## Screening crystals that contain sodium by volume per atom

We search 12 crystals that contain sodium for a volume per atom of 26.34 Å³, within 0.40 Å³, calculating one candidate at a time with LDA in the unnamed code.

For each candidate, the table gives the known mean atomic mass.

```
candidate  structure  mean atomic mass (u)
NaB        rock salt                  16.9
Na2Au         I4/mcm                  81.0
Na2BrCl         R-3m                  40.3
Na2Cl           R-3m                  27.1
NaLiCl2         R-3m                  25.2
NaI        rock salt                  74.9
NaAl       CsCl type                  25.0
NaH        CsCl type                  12.0
NaGa4         I4/mmm                  60.4
NaCl       rock salt                  29.2
NaAg       rock salt                  65.4
NaBi          P4/mmm                 116.0
```

Among crystals that contain sodium, a higher mean atomic mass mostly goes with a larger volume per atom, according to earlier results. This guides our next pick.

Our first choice, Na2BrCl, yields 22.26 Å³. Too low. A higher mean atomic mass should help, so we try NaAg (65.4 u) and get 23.95 Å³. We need a higher value, so we choose Na2Au, with a higher mean atomic mass of 81.0 u. Its result is 23.10 Å³. Contrary to the rule of thumb, Na2Au takes us further from the target. Clearly, the mean atomic mass is not all that counts. Since the value lies below the target, we move to a higher mean atomic mass and take NaBi, at 116.0 u. It yields 26.47 Å³. With 26.47 Å³, NaBi lies within the tolerance, and we stop.